Dependence of the electron affinity of GeP (single layer) on biaxial strain in its plane

The aim was to find the biaxial strain in its plane that brings the electron affinity of GeP (single layer) to 3.76 eV, within 0.02 eV. The calculations used HSE06@PBE in GPAW. Before these calculations, the structures were relaxed with PBEsol, which is a different method. No setting other than -2.4, -1.2, 0, +1.2 and +2.4 % is accessible to the calculations.

At 0 %, the first calculation gave 3.66 eV.

The result fell short of the target. A second run at -1.2 % was needed to see which way to move, and it gave 3.58 eV.

From the last two runs, a linear estimate puts the target at about +1.5 %. The run at the nearest setting, +1.2 %, yielded 3.72 eV.

Drawing a straight line through the last two results gives about +1.9 % for the target. The closest setting available, +2.4 %, gave 3.82 eV.

The search ends without a suitable setting. The neighbouring settings +1.2 % and +2.4 % bracket the target of 3.76 eV. Both results lie outside the tolerance. The nearer result is 3.72 eV, obtained at +1.2 %. Linear interpolation places the target at about +1.7 %.